## Data for crystals of space group Pmmm: locating a given longitudinal speed of sound

This section records a search among 10 crystals of space group Pmmm for one with a longitudinal speed of sound of 4.100 km/s, with a tolerance of 0.100 km/s. Candidates are calculated one after another with PBE using the unnamed plane-wave code.

Previous calculations give the mean nearest-neighbour distance for each of the candidates. These values are set out in the table that follows.

| candidate | mean nearest-neighbour distance (Å) |
|---|---|
| HfVSi2 | 2.63 |
| Ti2CdPb | 2.98 |
| BaSrHfTiO6 | 2.18 |
| HfPdWSi | 2.74 |
| NbVSi2 | 2.55 |
| TiVSi2 | 2.55 |
| ZrVSi2 | 2.65 |
| SnPb3Se2S2 | 3.02 |
| Zn2NiCu | 2.56 |
| HfWSiGe | 2.66 |

The choice is guided by earlier results for crystals of space group Pmmm: within that group, those with a larger mean nearest-neighbour distance mostly show a lower longitudinal speed of sound. The first calculation, for SnPb3Se2S2, yields 3.522 km/s. Since the result falls short of the target, HfPdWSi is chosen next for its smaller mean nearest-neighbour distance of 2.74 Å. Its value is 4.677 km/s. On a straight line through the two latest results, the target corresponds to a mean nearest-neighbour distance of about 2.88 Å. Among the remaining candidates Ti2CdPb is nearest, with 2.98 Å. Its value is 4.103 km/s. This is the crystal sought, as its value is close enough to 4.100 km/s.